Among 13 iodine-doped crystals that contain sulfur, we look for one with a substitution energy of 0.59 eV, within 0.08 eV. The substitution energy is calculated with PBE+D3(BJ) in VASP for one candidate after another. For each candidate, the table lists the distance to the site's neighbours from earlier calculations.

| candidate | crystal structure | defect | mean distance to neighbours (Å) |
|---|---|---|---|
| ZrSnSe2S2 | Pm | I-doped, cell of 24 atoms | 3.0204 |
| MoS2 | P6_3/mmc | I-doped, +1% biaxial strain in the (0001) plane, cell of 24 atoms | 2.7787 |
| Ta2CS2 | R-3m | I-doped, cell of 35 atoms | 2.8482 |
| Mo2Se3S | P3m1 | I-doped, cell of 36 atoms | 2.7747 |
| Hf2Te2SeS | P3m1 | I-doped, cell of 24 atoms | 2.9782 |
| NbWMo2S8 | Pmm2 | I-doped, cell of 24 atoms | 2.7445 |
| WMoTeS3 | P3m1 | I-doped, cell of 24 atoms | 2.7566 |
| ZrSnS4 | P3m1 | I-doped, cell of 36 atoms | 3.0117 |
| ZrMoS4 | P-6m2 | I-doped, −1.6% biaxial strain in the (0001) plane, cell of 24 atoms | 2.9150 |
| TiMoS4 | P-6m2 | I-doped, cell of 24 atoms | 2.7379 |
| Mo2TeSeS2 | P3m1 | I-doped, cell of 24 atoms | 2.7553 |
| ReSnS4 | P-6m2 | I-doped, cell of 24 atoms | 2.7855 |
| Hf2TiSe3S3 | P3m1 | I-doped, cell of 36 atoms | 2.8420 |

We let earlier results for iodine-doped crystals that contain sulfur guide the choice. In those, a larger distance to the site's neighbours mostly came with a lower substitution energy.

1. Our first candidate, I-doped WMoTeS3, has a substitution energy of 0.76 eV.
2. Since we are above the target, we choose a crystal with a larger distance to the site's neighbours. I-doped ReSnS4, at 2.7855 Å, gives 1.19 eV.
3. The result for I-doped ReSnS4 moved away from the target, against the rule of thumb, so the distance to the site's neighbours is not all that counts. We continue the search. Since we are above the target, we choose a crystal with a larger distance to the site's neighbours. I-doped Ta2CS2, at 2.8482 Å, gives 1.02 eV.
4. A linear estimate from the last two results points to a distance to the site's neighbours of about 3.0068 Å. Of those left, I-doped ZrSnS4 is nearest at 3.0117 Å. It gives 0.47 eV.
5. A straight line through the last two results puts the target at a distance to the site's neighbours of about 2.9760 Å. Among the crystals left, I-doped Hf2Te2SeS comes nearest, with 2.9782 Å, and it gives 0.56 eV.

That is close enough to the target of 0.59 eV, so this crystal is our answer.